We looked for the share of Ga replaced by In at which AgGaS2 (R-3m) has a lattice parameter c of 7.6781 Å, to within 0.0100 Å, using r2SCAN in the unnamed code. Only the settings 0, 33.3, 66.7 and 100 % were available for the runs.

The first run, at 0 %, gave 7.6110 Å. After the first run at the end of the range gave too low a value, the only settings left were on one side of it. We ran 66.7 % next. The result was 7.7870 Å. A straight line through the last two runs reached the target at about 25 %. The nearest available setting was 33.3 %, which gave 7.6727 Å. With that, the target was met and the search was closed.